Among 9 crystals that contain antimony, I searched for one with a band gap of 0.269 eV, within 0.010 eV. The calculations used vdW-DF2 in SIESTA, one candidate per run. The crystal structures had been relaxed beforehand with rev-vdW-DF2, a different method from the one used here.

This table lists the known mean atomic mass of every candidate.

| candidate | mean atomic mass (u) |
|---|---|
| ScSnSbTe4 (R3m) | 113.7 |
| W2SbP2 (P6_3/mmc) | 110.3 |
| Cr2SbP2 (P6_3/mmc) | 57.5 |
| Ti2SbP2 (P6_3/mmc) | 55.9 |
| SnSb2Te4 (R-3m) | 124.7 |
| Mn2SbP2 (P6_3/mmc) | 58.7 |
| GeSb2Te4 (R3m) | 118.1 |
| ScGe2SbTe5 (P3m1) | 105.6 |
| GaGe2SbTe5 (P3m1) | 108.3 |

Earlier results tell us something about crystals that contain antimony. When the mean atomic mass is higher, the band gap is mostly larger too. I relied on that.

The search began with ScSnSbTe4. That gives 0.422 eV. The result is above the target. I moved to a crystal with a lower mean atomic mass, ScGe2SbTe5 with 105.6 u. It comes out at 0.364 eV. The value is too high. Next came Mn2SbP2, with a lower mean atomic mass of 58.7 u. That gives 0.000 eV. I stopped the search after three runs without a match. We were aiming for 0.269 eV. The results and the search rule put the wanted mean atomic mass between 58.7 u and 105.6 u. No candidate left untried has a mean atomic mass in that window. The closest was ScGe2SbTe5, with 0.364 eV.